Using PBEsol in VASP 6.6.1, we seek the thickness of a film with (100) faces for which the density of states near the Fermi level of Hf4CN (Cmmm) comes to 0.578 states/eV per atom, allowing a tolerance of 0.020 states/eV per atom. Only the settings 3.8, 7.5, 11.3 and 15 Å were available for the calculations, and any answer must be drawn from them.

At 3.8 Å, the initial run gives 0.920 states/eV per atom. With the first run at a limit of the range and its value too high, the search could move in one direction only. It turned next to 7.5 Å, and the result was 0.794 states/eV per atom.

The previous step moved toward the target without reaching it, so we continue to 15 Å, which yields 0.590 states/eV per atom. This meets the target of 0.578 states/eV per atom within the tolerance, and the search stops.